Target elastic constant C13: a search among crystals that contain carbon

The task is to find a crystal with an elastic constant C13 of 116.92 GPa, within 3.00 GPa, among 13 crystals that contain carbon. Calculations run one by one with PET-OMat-S in UPET. Table of formation energies, one per candidate, from earlier calculations:

```
candidate         formation energy (eV/atom)
HfTi3C3N (R3m)                        −1.136
Ti2SiCN2 (P3m1)                       −0.963
HfCrAlC (P6_3mc)                      −0.396
Ti2NbC2N (I4mm)                       −1.055
Ru4Ge3C (R3)                           0.047
ZrHf2CN2 (P3m1)                       −1.577
TaVC2 (R-3m)                          −0.524
GeSn2C (P6_3mc)                        0.640
Sc4C3 (R-3m)                          −0.381
VInGeC (R3m)                           0.677
HfSi2C3 (I-4m2)                       −0.084
TaNb2Cr3C6 (P-6)                       0.132
ZrCrSiC (R3m)                         −0.303
```

The search relies on earlier results for crystals that contain carbon. In these, the elastic constant C13 is mostly lower where the formation energy is higher. First: HfCrAlC. Result: 84.12 GPa. That is too low. Next comes a crystal with a lower formation energy: Ti2NbC2N, at −1.055 eV/atom. It gives 131.88 GPa. Linear estimate: formation energy about −0.849 eV/atom. Closest left: Ti2SiCN2, at −0.963 eV/atom. Value: 115.93 GPa. The target was 116.92 GPa. This crystal meets it. No further candidates are needed.